## A target density among crystals that contain nickel

Using PET-OMat-S in UPET, we calculate the density of 8 crystals that contain nickel one after the other until one of them comes within 0.20 g/cm³ of 7.74 g/cm³. The table below lists the mean atomic mass of each candidate, which is already known.

| candidate | structure | mean atomic mass (u) |
|---|---|---|
| AlCoNi | half-Heusler | 48 |
| NiRuSi | P-62m | 63 |
| Mn2GaNiN | P4/mmm | 50 |
| Ni2AuSn | Cmcm | 108 |
| NiRe2Sn | Ama2 | 137 |
| Ni3PtSi4 | P4mm | 60 |
| Ni4Rh | R-3m | 68 |
| NiPtSn2 | P-3m1 | 123 |

To choose among the candidates, we relied on a trend seen in earlier results for crystals that contain nickel: a higher mean atomic mass mostly comes with a higher density.

The search begins with NiRe2Sn. Its density is 14.74 g/cm³.

The result is above the target. We therefore pick Mn2GaNiN, whose mean atomic mass is lower at 50 u, and obtain 7.64 g/cm³.

This is the crystal we were looking for, so the search ends here.